Setting the mean nearest-neighbour distance of Pb3SeS2 (P-3m1) by varying the biaxial strain in the (0001) plane

The question is which biaxial strain in the (0001) plane gives Pb3SeS2 (P-3m1) a mean nearest-neighbour distance of 2.9314 Å, with a tolerance of 0.0010 Å. LDA calculations in VASP settle it. Only the settings -1.6, -0.8, 0, +0.8 and +1.6 % are available for calculation, and no values in between can be run.

A first run at 0 % yields 2.9453 Å.

It is known that stretching a crystal usually moves its atoms apart. Because the current value is too high, the next run used -1.6 % and obtained 2.9314 Å. This is within the tolerance. The search is complete after two runs.